### Looking for the pressure that gives MgZnO2 (P3m1) the wanted density

Task: tune the pressure until MgZnO2 (P3m1) has a density of 4.707 g/cm³, within 0.020 g/cm³. All runs are r2SCAN in the unnamed code. The available settings are limited to 0, 5, 10 and 15 GPa, and the answer must be sought among these.

First run at 0 GPa: 4.278 g/cm³. 5 GPa is the next setting to try, since the current value is too low and pressure raises the density. It comes out at 4.428 g/cm³. From a straight line through the two latest results, the target should be near 14.3 GPa. At 15 GPa, the closest option, the result is 4.707 g/cm³. Close enough to 4.707 g/cm³, so we're done.

For the record, every run described so far is listed below in the order it was done.

| pressure (GPa) | density (g/cm³) |
|---|---|
| 0 | 4.278 |
| 5 | 4.428 |
| 15 | 4.707 |